**Finding the share of Sb replaced by As for a set lattice parameter a in Al5GaSb6 (Pm)**

The search varies the share of Sb replaced by As until the lattice parameter a of Al5GaSb6 (Pm) matches 7.0202 Å within 0.0300 Å, using SevenNet-l3i5 in SevenNet. Runs are possible at 0, 16.7, 50, 83.3 and 100 % only.

Starting at 50 %, the calculation gives 7.3844 Å. The result lies above the target. A second run at 16.7 % shows the direction and gives 7.5446 Å. The step went the wrong way, so the run at 83.3 %, on the other side, follows and gives 7.1489 Å. The value moved toward the target without reaching it. A run further on, at 100 %, gives 7.0297 Å. This lies within the tolerance, so the search stops here.